There are 11 crystals of space group R3m that contain sulfur to choose from, and the one wanted has a volume per atom of 27.91 Å³, to within 0.60 Å³. Its volume per atom is found by calculations with SevenNet-l3i5 in SevenNet 0.13.0, done for one candidate after another. The table below lists the known mean atomic mass for each of the candidates.

```
candidate    mean atomic mass (u)
AlW3MoS8                       72
TiAgS2                         55
VCu3SeS3                       52
ZnAlPS                         39
CrAgS2                         56
Zn5Te4S                        87
Cd5Te4S                       110
Zn3Cd2Te2S3                    77
Zn5Sn2SeS6                     60
SnPb4SeS4                     115
Hg5Te4S                       155
```

Earlier results for crystals of space group R3m that contain sulfur show that those with a higher mean atomic mass mostly also have a larger volume per atom. This was used to guide the choice of candidates.

1. ZnAlPS is calculated first, with a result of 20.49 Å³.
2. Since the result is below the target, a crystal with a higher mean atomic mass is chosen next. This is Zn3Cd2Te2S3, whose mean atomic mass is 77 u, and it gives 26.27 Å³.
3. The last two results give a straight line. The target lies at a mean atomic mass of about 88 u. Of the candidates left, Zn5Te4S is closest (87 u). It gives 27.72 Å³.

Zn5Te4S reaches the target, with a value of 27.72 Å³. In total, three runs were needed.